Out of 11 crystals of space group Cmc2_1 that contain oxygen, which one has a mean nearest-neighbour distance of 1.698 Å, within 0.010 Å? We calculate mean nearest-neighbour distance one candidate at a time with r2SCAN in the unnamed plane-wave code. What we do know up front is the mean atomic mass of every candidate:

| candidate | mean atomic mass (u) |
|---|---|
| ScTaO4 | 48 |
| LaSbO4 | 54 |
| NbBiO4 | 61 |
| LaTaO4 | 64 |
| MgZn2O3 | 34 |
| YTaO4 | 56 |
| NbAlO4 | 31 |
| Zn2GaNO2 | 41 |
| TaVO4 | 49 |
| Li2PNO2 | 15 |
| Si2N2O | 20 |

Looking at earlier results for crystals of space group Cmc2_1 that contain oxygen, we see that a higher mean atomic mass usually comes with a larger mean nearest-neighbour distance. That tells us where to look. The first candidate is ScTaO4, which gives 1.951 Å. The value being too high, the search turns to Li2PNO2, which has a lower mean atomic mass (15 u). Its calculated value is 1.696 Å. That matches the target of 1.698 Å within the tolerance, so this crystal is the one we wanted.